## Selecting among crystals that contain indium a crystal with a prescribed minimum direct gap

Using PW91 in VASP 6.6.1, the minimum direct gap is calculated for one candidate after another, in order to find which of 11 crystals that contain indium reaches 0.84 eV within 0.07 eV. Earlier calculations give the following values of volume per atom for the candidates.

```
candidate	structure	volume per atom (Å³)
AlInAsP	Pmm2	24.8
InAlN2	P-4m2	13.1
ScInN2	P4/mmm	12.3
MgIn2O4	spinel	13.2
Al2GaInN4	P-42m	12.1
GaInN2	P-4m2	13.8
InAlN2	R-3m	10.7
YAl2InN4	P-42m	13.6
Al3In2Sb5	R3m	32.6
AlGa2InAs4	P-4m2	25.0
AlIn2N3	Cmc2_1	14.0
```

Among crystals that contain indium, the minimum direct gap has in earlier results mostly fallen as the volume per atom rises, and the search is guided accordingly.

1. For YAl2InN4, the first candidate, the calculation gives 1.78 eV.
2. As the value exceeds the target, the next candidate should have a larger volume per atom. This is AlInAsP, at 24.8 Å³, which gives 0.88 eV.

This lies within the tolerance, and the crystal is accordingly the one sought.